Here we search for the number of layers that brings the band gap of LiHO (P4/nmm) to 4.714 eV, to within 0.005 eV. Each trial is a calculation with r2SCAN+D4 in VASP. The geometry of each crystal was taken from a previous relaxation, which used r2SCAN+D3(BJ) as its method. Only 1, 2, 3 and 5 layers are available as settings for the runs, and any answer must be chosen from among them.

To get started, we calculate at 5 layers and obtain 4.610 eV. Since the first run sat at the edge of the available settings and its value was too low, all remaining candidates lie on one side. Of these, 2 layers comes next, and it gives 4.664 eV.

The last step went in the right direction but not far enough, so we continue further to 1 layer. This gives 4.716 eV. The result lies within the tolerance, which means the search is finished. Reaching 4.714 eV took three runs.